Finding the share of Ca replaced by Pb that gives CaTe (rock salt) the band gap we want

We now use GPAW and PW91 to find out at what share of Ca replaced by Pb the band gap of CaTe (rock salt) comes to 0.881 eV, allowing a tolerance of 0.040 eV. The crystal structures used here had already been relaxed with PBEsol, which is a different method. Runs are possible at 0, 25, 50, 75 and 100 %, and at no other settings in between or beyond these.

At 0 %, the first run comes out at 1.515 eV. Our first run sat at one end of the range of settings, and the value it gave was too high. The only way forward is towards the other end, so we try 25 % next and obtain 1.278 eV.

A linear estimate from the last two runs points to about 67 %. The nearest setting we can use is 75 %, and it gives 0.861 eV. This is near enough to 0.881 eV, so we stop after three runs.